Calculations with LDA (VASP 6.6.1) are used to find the biaxial strain in the (0001) plane that brings the minimum direct gap of Ga8As7P (P3m1) to 0.660 eV, within 0.006 eV. Calculations are available only at the following settings: -2.4, -1.6, -0.8 and 0 %.

The search starts at 0 %, giving 0.570 eV. With the first result, obtained at the end of the range, lying below the target, the remaining candidates all lie on one side. −0.8 % follows and yields 0.659 eV. This lies within the tolerance, and the search ends.